In this exercise we look for the thickness of a film with (100) faces at which SnO2 (rutile) has a minimum direct gap of 3.124 eV, within 0.020 eV. The calculations are done with HSE06@PBE in GPAW. Before these calculations, the structures were relaxed with PBEsol, a different method. In this exercise the calculations can be carried out only at the settings 4.8, 7.2, 9.5 and 11.9 Å, so the answer must be chosen from among these values.

The first run, at 7.2 Å, gives 3.273 eV. The value is above the target. Since one run alone does not show the direction, we try 11.9 Å next and obtain 3.029 eV.

With the target bracketed by the runs at 7.2 Å and 11.9 Å, we take 9.5 Å as the next setting and find 3.126 eV. The result is within the tolerance of the target, so we stop here, having made three runs.